Candidate search by maximum zone-centre phonon frequency without LO shift across crystals of space group I4/mmm

To find which of 11 crystals of space group I4/mmm reaches a maximum zone-centre phonon frequency without LO shift of 122.9 cm⁻¹ (within 20.0 cm⁻¹), candidates were run one by one with rVV10 in the unnamed plane-wave code.

Earlier calculations give the volume per atom for every candidate, as listed below.

```json
[
  {"candidate": "Au5HBr4", "volume per atom (Å³)": 27.463},
  {"candidate": "Ti2CO2", "volume per atom (Å³)": 12.865},
  {"candidate": "Ta5Te2", "volume per atom (Å³)": 21.944},
  {"candidate": "ZnPb2Br6", "volume per atom (Å³)": 29.093},
  {"candidate": "Ti2CS2", "volume per atom (Å³)": 17.940},
  {"candidate": "Tl4BiSb3", "volume per atom (Å³)": 31.506},
  {"candidate": "Au5HI4", "volume per atom (Å³)": 31.874},
  {"candidate": "ZnPb2F6", "volume per atom (Å³)": 14.211},
  {"candidate": "Au5HCl4", "volume per atom (Å³)": 24.345},
  {"candidate": "Ti2Se2C", "volume per atom (Å³)": 19.814},
  {"candidate": "Ti2Te2C", "volume per atom (Å³)": 23.033}
]
```

Earlier results for crystals of space group I4/mmm show that those with a larger volume per atom mostly have a lower maximum zone-centre phonon frequency without LO shift. This guides the choice of candidates.

Starting with Ta5Te2 gives a maximum zone-centre phonon frequency without LO shift of 173.3 cm⁻¹.

The value is above target. A larger volume per atom should help, so Ti2Te2C (volume per atom 23.033 Å³) was run next and gives 528.8 cm⁻¹.

Against expectation, Ti2Te2C lands further from the target. Volume per atom alone does not decide the outcome, and the search goes on. With the result too high, the search moves to Au5HI4, whose volume per atom is 31.874 Å³, a larger value. It yields 132.2 cm⁻¹.

The crystal meets the requirement, so no further candidates are checked. Total: three runs.